Among 12 indium-doped crystals, one with a substitution energy of 1.0 eV, to within 0.1 eV, is sought. Each candidate is calculated in turn with PBEsol in VASP.

Earlier calculations provide the change in volume per atom of all candidates. They are listed here.

\begin{tabular}{lrrr}
\hline
candidate & crystal structure & defect & change in volume (\%) \\
\hline
GaAlAs2 & P-4m2 & In-doped, cell of 32 atoms & 1.36 \\
Si6GeC5 & Pmm2 & In-doped, cell of 48 atoms & 2.13 \\
Ni2BiAs & P-6m2 & In-doped, cell of 32 atoms & -0.99 \\
WSnO4 & P2\_13 & In-doped, cell of 24 atoms & -1.13 \\
BaSrTiSnO6 & I-4 & In-doped, cell of 40 atoms & 2.58 \\
Ga6As5P & P3m1 & In-doped, cell of 36 atoms & 1.24 \\
Cd2GeSnO6 & R3 & In-doped, cell of 40 atoms & 3.85 \\
MgSe2O5 & Pbcn & In-doped, cell of 32 atoms & 4.15 \\
Si4GeSn & Cm & In-doped, cell of 36 atoms & 1.18 \\
Ga2AsP & P3m1 & In-doped, cell of 36 atoms & 1.28 \\
Mg2Zn3HgS6 & P3m1 & In-doped, cell of 36 atoms & 2.49 \\
SiPbC2 & P-4m2 & In-doped, cell of 32 atoms & -0.64 \\
\hline
\end{tabular}

Among indium-doped crystals, a larger change in volume per atom has mostly gone with a higher substitution energy in earlier results. The search uses this to pick the next candidate. A first calculation for In-doped SiPbC2 yields -0.6 eV. This is too low, so a crystal with a larger change in volume per atom is next: In-doped Si4GeSn, at 1.18 %. It gives 0.9 eV. The crystal matches the target of 1.0 eV. The search ends after two runs.